We are given 9 films that contain iridium. We look for one whose density of states near the Fermi level equals 0.45 states/eV per atom to within 0.02 states/eV per atom. Each candidate is calculated separately with PBEsol in Quantum ESPRESSO 7.5. The table lists the mean nearest-neighbour distance of each candidate. These values come from earlier calculations.

```
candidate         crystal structure                     film  mean nearest-neighbour distance (Å)
IrRu2(0001)               CdI2 type                    6.6 Å                               2.6360
Rh2IrSn(100)                 I4/mmm                    7.9 Å                               2.6864
IrRuO4(010)                       –   10 Å, O at the surface                               1.9366
Ir3Ru3S2O10(010)                  –   10 Å, S at the surface                               1.9663
CoNiIrSi6(11-20)               P3m1                    7.7 Å                               2.3009
Al3Ir5W2(110)                     –   11 Å, W at the surface                               2.5773
IrW(100)                          –  11 Å, Ir at the surface                               2.6554
ScIr3(111)               Cu3Au type                    4.5 Å                               2.6450
LaIr2Si2(100)                P4/nmm                    4.2 Å                               2.4732
```

For films that contain iridium, earlier results link the mean nearest-neighbour distance to the density of states near the Fermi level. A larger mean nearest-neighbour distance mostly comes with a higher density of states near the Fermi level. The search follows this trend. We start with IrW(100). The calculation gives 0.71 states/eV per atom. We are above the target. We therefore move to a smaller mean nearest-neighbour distance. The candidate CoNiIrSi6(11-20) has 2.3009 Å and gives 0.35 states/eV per atom. A linear estimate from the last two results suggests a mean nearest-neighbour distance of about 2.3994 Å. Among those left, LaIr2Si2(100) is nearest, at 2.4732 Å. Its result is 0.56 states/eV per atom. Step one is to fix the range. By the search rule and the results so far, the mean nearest-neighbour distance of the wanted crystal lies between 2.3009 Å and 2.4732 Å. Step two is to compare the untried candidates with this range. No candidate falls within it. The closest result stays with CoNiIrSi6(11-20), at 0.35 states/eV per atom.